## Search over pressure for a target lattice parameter a of SrSc2NbO6 (R32)

The aim is a lattice parameter a of 5.6546 Å for SrSc2NbO6 (R32), within 0.0030 Å, and the pressure needed for it is determined by calculation (PET-OMat-S, UPET). Calculations can be carried out only at the following settings: 0, 1.5, 3, 4.5 and 6 GPa.

A first run was made at 0 GPa, giving 5.7005 Å. The value obtained so far is too high. Since pressure usually shortens the lattice parameters, the next run is made with 3 GPa, which gives 5.6681 Å. A linear estimate from the last two runs places the target near 4.2 GPa. The closest available setting is 4.5 GPa, where 5.6537 Å was obtained. As the target is reached within the tolerance, the search is stopped. Three runs were made in all.